We want to find, among 16 crystals of two elements, one with a shear modulus of 46.4 GPa give or take 3.0 GPa. Each candidate is calculated in turn using UPET with PET-OMAD-S. The table below lists the mean nearest-neighbour distance of each candidate, taken from earlier calculations.

```
candidate             mean nearest-neighbour distance (Å)
WGe2 (I4/mmm)                                      2.6750
InP (P4_2/mnm)                                     2.5261
GaSb (zinc blende)                                 2.6457
LiI (rock salt)                                    2.9492
SrO (NiAs type)                                    2.5506
ScAg2 (I4/mmm)                                     2.8756
Pd3Ir (Cu3Au type)                                 2.7253
Al7Si (P4/mmm)                                     2.8068
Si2B13 (R-3m)                                      1.7948
Cd2Si (antifluorite)                               2.7553
Y2O3 (P-3m1)                                       2.2571
SnPb3 (Cu3Au type)                                 3.4527
Sn3N4 (I-43d)                                      2.0571
LaTe (rock salt)                                   3.1949
LuNi2 (cubic Laves)                                2.6105
LaSi (Pnma)                                        2.8037
```

For crystals of two elements, earlier calculations suggest that as mean nearest-neighbour distance rises, shear modulus tends to fall. The choice of the next candidate follows this trend.

To begin, we calculate Al7Si and obtain 31.6 GPa. That is too low, so we move to a crystal with a smaller mean nearest-neighbour distance: GaSb, at 2.6457 Å. It gives 26.0 GPa. This did not go as the rule of thumb suggested: GaSb took us further from the target, so there is more to it than the mean nearest-neighbour distance. Since we fell short, the next choice is InP, with a smaller mean nearest-neighbour distance of 2.5261 Å. Its result is 21.0 GPa. For InP, the value went the wrong way despite the rule of thumb. The mean nearest-neighbour distance does not tell the whole story. Since we fell short, the next choice is Y2O3, with a smaller mean nearest-neighbour distance of 2.2571 Å. Its result is 48.5 GPa. So Y2O3 is the crystal we were looking for, with a value of 48.5 GPa, found in four runs.